At which share of Os replaced by Ru does OsSi (CsCl type) have a density of 14.47 g/cm³, within 0.30 g/cm³? To find out, we run PET-OMAD-S calculations in UPET at several settings. Calculations are available only at 0, 25, 50, 75 and 100 %, so the answer has to be chosen from among these settings.

We begin at 25 % and obtain 12.95 g/cm³. Since the result is too low and a single point gives no direction, a second run at 75 % is needed. It yields 10.14 g/cm³.

The direction was wrong. Going to the other side, to 0 %, yields 14.35 g/cm³. With this result inside the tolerance, the search is finished.